We want to find the biaxial strain in the (001) plane at which KAlRu2O6 (Imm2) has a density of 5.63 g/cm³, within 0.01 g/cm³. The runs are done with r2SCAN in VASP. Keep in mind that calculations are available only at -1, -0.5, 0, +0.5 and +1 %, so the answer has to be one of these settings.

We start at 0 % and obtain 5.60 g/cm³. So far the result is too low. Recall that stretching a crystal usually lowers its density. Following that, we try -1 % next and obtain 5.67 g/cm³. A linear estimate from the last two points puts the target near -0.43 %. We take the closest setting, -0.5 %, and obtain 5.63 g/cm³. This meets the target of 5.63 g/cm³ within the tolerance, so no further runs are needed.